The aim is to identify, among 14 crystals that contain gallium, a crystal with a formation energy within 0.100 eV/atom of -2.296 eV/atom. The formation energy is obtained with WC in GPAW for a single candidate at a time. The table below gives, for each candidate, the volume per atom obtained in earlier calculations.

```
candidate,structure,volume per atom (Å³)
Ga4AsP3,P-43m,21.17
GaPt2Re,Heusler,15.14
ScGaO3,R3c,10.71
LaGa6,Pm-3m,28.81
LaAlGa,P-6m2,23.98
ScGa2InO6,P-6m2,11.47
ScGa3O6,R3,10.35
GaB3P4,P-43m,13.67
LiGaS2,I-42d,20.09
Ga2CdSiAs4,I-42m,23.39
Ga5As4P,I-4,22.50
GaInCdSiAs4,I-4,24.57
YGaN2,R-3m,11.83
GaSn,wurtzite,27.70
```

The choice follows a trend seen in earlier results for crystals that contain gallium, in which a larger volume per atom mostly goes with a higher formation energy. For LaAlGa, the first candidate, the calculation yields -0.588 eV/atom. The value lies above the target. The search therefore turns to GaB3P4, whose volume per atom of 13.67 Å³ is smaller, and obtains -0.202 eV/atom. For GaB3P4, the value departs from the target rather than approaching it, which shows that the volume per atom is not all that matters. The search goes on. Being too high, this result points to a crystal with a smaller volume per atom. The choice falls on ScGa3O6 (10.35 Å³), which yields -2.317 eV/atom. Its value lies within the tolerance, and this crystal is accordingly the one that was sought. The search required three runs.